### Screening crystals of the Cu3Au type for a chosen density

Among 13 crystals of the Cu3Au type, we look for a density of 4.07 g/cm³ within 0.50 g/cm³. Candidates are run one after another, with PBEsol+D3(BJ)+ATM in GPAW.

The mean atomic mass of each candidate is already known:

```
candidate  mean atomic mass (u)
Ni3Si                        51
PtMo3                       121
Ti3Sn                        66
Ti3Nb                        59
Cu3Pd                        74
Pt3Sn                       176
AlCo3                        51
AlCu3                        54
Rh3Ir                       125
Ni3Pt                        93
Au3Pd                       174
Co3W                         90
Al3Cu                        36
```

In crystals of the Cu3Au type, a higher density mostly goes with a higher mean atomic mass, according to earlier results. This guides the search. The search begins with Pt3Sn. The result is 18.63 g/cm³. Too high. Next is Al3Cu, whose mean atomic mass is lower, at 36 u. The result is 4.20 g/cm³. The result meets the target of 4.07 g/cm³, so this is our crystal.